Target density among crystals that contain iron

The question is which of 10 crystals that contain iron has a density of 8.0 g/cm³, within 0.2 g/cm³. The density is calculated for one candidate at a time with SevenNet-l3i5 in SevenNet. Already available for all candidates is the mean atomic mass, as listed below.

| candidate | mean atomic mass (u) |
|---|---|
| FeB (Pnma) | 33.33 |
| Fe7NiB4 (Amm2) | 41.07 |
| Fe3CoB4 (Pm) | 33.71 |
| FeRu (P4/mmm) | 78.46 |
| ScFeBi2O6 (R3) | 61.48 |
| FeCoNi3Pd3 (P-4m2) | 76.26 |
| FeWMoB2 (Cmmm) | 71.45 |
| SrFeCO2 (P4/mmm) | 37.49 |
| Fe2Ni (Cmmm) | 56.79 |
| MnFePt6 (P4/mmm) | 160.16 |

The candidates were chosen with the help of a trend seen in earlier results for crystals that contain iron: where the mean atomic mass is higher, the density is mostly higher as well. A first calculation for FeWMoB2 yields 11.3 g/cm³. The result is above the target. SrFeCO2, whose mean atomic mass is lower (37.49 u), is calculated next, and 5.1 g/cm³ is obtained. The linear estimate from the last two results is a mean atomic mass of about 53.37 u. The remaining candidate nearest to that is Fe2Ni, at 56.79 u, and it gave 8.1 g/cm³. Since the result lies within the tolerance of the target, the search among the crystals is ended here, after three runs.